**Screening crystals of two elements for a target band gap**

The aim is to find, among 9 crystals of two elements, one with a band gap of 1.87 eV within 0.10 eV. Candidates are calculated one by one using r2SCAN+D3(BJ) in VASP. The crystal structures were relaxed beforehand with PBE. The table below gives the known mean atomic mass of every candidate.

| candidate | structure | mean atomic mass (u) |
|---|---|---|
| AgAu4 | Immm | 179.2 |
| GeO2 | I4/mmm | 34.9 |
| InP | wurtzite | 72.9 |
| Na2Au | I4/mcm | 81.0 |
| Li2Te | antifluorite | 47.2 |
| AgSb3 | Cu3Au type | 118.3 |
| SnO2 | I-4 | 50.2 |
| GdN | rock salt | 85.6 |
| GaN | wurtzite | 41.9 |

In earlier results for crystals of two elements, crystals whose mean atomic mass is higher mostly have a band gap that is smaller. This trend steers the search. The search starts with AgSb3. Its band gap comes out at 0.00 eV. Since the value is too low, SnO2 (I-4) is tried next because of its lower mean atomic mass of 50.2 u. Its result is 2.74 eV. A straight line through the last two results puts the target at a mean atomic mass of about 71.8 u. Of the remaining candidates, InP comes closest (72.9 u), and it gives 0.95 eV. After three runs, the workflow stops without finding a suitable crystal. The rule that guided the search, taken together with the values obtained, places the required mean atomic mass between 50.2 u and 72.9 u. No untried candidate lies within that interval. The nearest value came from SnO2 (I-4), with 2.74 eV.